# Search among crystals of two elements for a target Debye temperature

Which of 14 crystals of two elements has a Debye temperature of 350.7 K, within 30.0 K? To answer this, I calculated the Debye temperature of one candidate after another with MACE-MPA-0 in MACE. For all candidates, the mean atomic mass is known beforehand. The values are listed below.

| candidate | structure | mean atomic mass (u) |
|---|---|---|
| Ta3Cu4 | I4/mmm | 113.86 |
| InFe5 | Cmmm | 65.67 |
| V4Pd5 | I4/mmm | 81.76 |
| PdMo3 | Cu3Au type | 98.57 |
| AlN | NiAs type | 20.49 |
| Co7Cu | P4/mmm | 59.51 |
| RbF | P6_3/mmc | 52.23 |
| NbZn3 | Cu3Au type | 72.26 |
| InRh | CsCl type | 108.86 |
| Ti5Ru3 | P4/mmm | 67.82 |
| VB2 | P6_3/mmc | 24.19 |
| Fe3C2 | Pnma | 38.31 |
| CuIr | P4/mmm | 127.88 |
| CoCu | WC type | 61.24 |

Earlier results for crystals of two elements show that those with a higher mean atomic mass mostly have a lower Debye temperature. I used this to guide the choice of the next candidate. The Debye temperature of NbZn3, the first candidate, is 448.2 K. Since the result exceeds the target, the next candidate has a higher mean atomic mass. I took V4Pd5 (81.76 u) and obtained 346.1 K. The search therefore ends here, with this crystal as the one sought.